The question is which biaxial strain in the (001) plane gives W2Se3S (Pmn2_1) an effective hole mass of 0.879 mₑ, within 0.007 mₑ. It is answered by calculations with r2SCAN, carried out in VASP. The geometries were taken from an earlier relaxation with PBE+D3(BJ). Calculations are available only at the following settings: -2.25, -1.5, -0.75 and 0 %.

At 0 %, the first run yields 0.750 mₑ. With the first value too low at an end of the available range, all remaining settings lie on one side of it. Next comes -1.5 %, at which the result is 0.833 mₑ.

Drawing a straight line through the last two results gives about -2.33 % for the target. The run is made at -2.25 %, the nearest available setting, and yields 0.883 mₑ. This is within the tolerance, and the search ends after three runs.